The strain normal to the plane of Al2GaIn2N5 (R3m) should reach 0.65 %, within 0.10 %. The biaxial strain in the (0001) plane needed for this is found from PBEsol calculations in VASP 6.6.1. Calculations are available only at the following settings: -2.4, -1.2, +1.2 and +2.4 %.

The first run, at +2.4 %, gives -1.17 %. Because a crystal that is stretched in a plane usually gets thinner across it and the value so far is too low, +1.2 % is the setting to try next. It gives -0.59 %.

The last two runs, joined by a straight line, meet the target at about -1.4 %. The run at -1.2 %, the nearest available, gives 0.60 %. The result meets the target of 0.65 % within the tolerance, so no further run is needed. The search took three runs.